**Finding the pressure that gives NaLi2F3 (Immm) the minimum direct gap we want**

Suppose we want the minimum direct gap of NaLi2F3 (Immm) to be 7.2 eV, give or take 0.1 eV. What pressure is needed? Calculations with PBE, using CP2K, will tell us. We are limited to a fixed set of settings here, namely 0, 1.5, 3, 4.5 and 6 GPa, so no other values can be chosen.

At 1.5 GPa, the first run comes out at 7.4 eV. Too high, then. One run alone does not show the direction, so we also run at 3 GPa, which gives 7.5 eV. The last two runs define a straight line, which crosses the target near −1.5 GPa. The closest setting on offer is 0 GPa. It gives 7.2 eV. This is near enough to 7.2 eV, so we stop after three runs.